Target density: a search among crystals of space group C2/m

The aim is to find, among 13 crystals of space group C2/m, one with a density of 5.54 g/cm³ within 0.30 g/cm³. Candidates are calculated one by one using PET-MAD-S 1.6 in UPET 0.3.1. The table below gives the known mean atomic mass of every candidate.

| candidate | mean atomic mass (u) |
|---|---|
| Sr2ZrCN4 | 41.81 |
| Li3Zn2Bi2 | 81.36 |
| InCuF4 | 42.39 |
| ZrHf5C6 | 87.98 |
| Na4AuBiS4 | 62.61 |
| AlRh | 64.95 |
| CuInS2 | 60.62 |
| Cd3Os4Si3 | 118.24 |
| Cu3Ag | 74.63 |
| ScAlN2 | 24.99 |
| Ge6Te3Se2S | 84.05 |
| ZrHf5N6 | 88.98 |
| BiSbTe4 | 140.19 |

The search draws on a trend seen in earlier results for crystals of space group C2/m, where a higher mean atomic mass mostly comes with a higher density.

We begin with BiSbTe4, which gives 6.96 g/cm³.

Since the value is too high, ZrHf5N6 is tried next because of its lower mean atomic mass of 88.98 u. Its result is 12.61 g/cm³.

The result for ZrHf5N6 moved away from the target, contrary to the rule of thumb, so the mean atomic mass does not determine the outcome on its own. The search continues. As the value exceeds the target, a crystal with a lower mean atomic mass is chosen next. This is ScAlN2, at 24.99 u, and the result is 4.22 g/cm³.

The last two results, joined by a straight line, indicate a mean atomic mass of around 35.06 u. The closest candidate still available is Sr2ZrCN4 (41.81 u). Its result is 5.04 g/cm³.

A straight line through the last two results puts the target at a mean atomic mass of about 52.07 u. Of the remaining candidates, CuInS2 comes closest (60.62 u), and it gives 5.69 g/cm³.

As this falls within the tolerance, the search ends with this crystal after five runs.